A search by maximum zone-centre phonon frequency without LO shift among crystals that contain silicon

Target: a maximum zone-centre phonon frequency without LO shift of 175.4 cm⁻¹, within 30.0 cm⁻¹. Candidates: 14 crystals that contain silicon. Method: WC in GPAW 26.7.0, one calculation at a time.

From earlier calculations, the mean nearest-neighbour distance is known for every candidate. It is listed below.

```
candidate     structure  mean nearest-neighbour distance (Å)
SiC            wurtzite                               1.8869
SiGe        zinc blende                               2.4057
BaSi2            P4_332                               2.7441
Si5Ge3             Amm2                               2.3758
Si3C5             P-43m                               1.7345
ZrSiC2              R3m                               1.9713
SiSn        zinc blende                               2.5958
CrSi2          fluorite                               2.4294
SiSn          rock salt                               2.7923
In2Si      antifluorite                               2.8784
TaPtSi     half-Heusler                               2.5811
TiSiO4            F-43m                               1.6608
Si3Ge            P2_1/m                               2.3647
SiPb2O4          I4/mmm                               2.0374
```

Earlier results for crystals that contain silicon show a trend. Those with a larger mean nearest-neighbour distance mostly have a lower maximum zone-centre phonon frequency without LO shift. This guides the choice.

ZrSiC2 is calculated first. It gives 759.4 cm⁻¹. The last result is too high. So a crystal with a larger mean nearest-neighbour distance is next: SiSn (rock salt), with 2.7923 Å. It gives 197.1 cm⁻¹. That is close enough to 175.4 cm⁻¹. This crystal is the answer.